At which share of B replaced by Al does the Young's modulus of BP (zinc blende) reach 128.47 GPa, within 6.00 GPa? We answer this with PBEsol calculations in ABINIT. The choice of setting is limited to 0, 25, 50, 75 and 100 %.

First run: 25 %, giving 245.32 GPa. This is too high. One run does not show which way to go, so a second run is made at 0 %. It gives 371.01 GPa. A straight line through the last two runs reaches the target at about 48 %. The nearest available setting is 50 %. It gives 184.87 GPa.

A linear estimate from the last two runs puts the target near 65 %. We run at 75 %, the closest setting, and get 146.16 GPa. The step helped but was not enough. A run further on, at 100 %, gives 117.38 GPa. Between 75 % and 100 % there is no further setting to try. Their results enclose 128.47 GPa, yet neither is within the tolerance. The closer one is 100 %, at 117.38 GPa. A linear estimate places the target near 90 %.